Calculations with PET-OMat-S in UPET 0.3.1 were run to find the biaxial strain in the (0001) plane that brought the volume per atom of CaGa2 (P6_3/mmc) to 22.1 Å³ within 0.1 Å³. The available runs covered -1, 0, +1 and +2 %, and nothing in between or beyond.

At 0 %, the initial run yielded 21.6 Å³. It was known that stretching a crystal usually gives it more volume. As the current value was too low, the search moved to +1 %, which gave 21.8 Å³. A linear estimate from the last two results put the target at about +2.5 %. The run was made at +2 %, the closest setting, and gave 22.1 Å³. This was within the tolerance, and the search ended after three runs.